**Finding the thickness of a film with (11-20) faces that gives TaNbN2 (P-6m2) a chosen mean nearest-neighbour distance**

The question here is at which thickness of a film with (11-20) faces the mean nearest-neighbour distance of TaNbN2 (P-6m2) reaches 2.097 Å, within 0.002 Å. We answer it with calculations using PBEsol in Quantum ESPRESSO 7.5. Results can be looked up for the settings 4.4, 5.9, 7.3 and 8.8 Å, but not for any intermediate setting.

At 8.8 Å, the first run gives 2.139 Å. With the first run at the edge of the range and its value too high, there is just one direction left. We continue with 5.9 Å and obtain 2.098 Å. That is close enough to the target of 2.097 Å, and the search ends after two runs.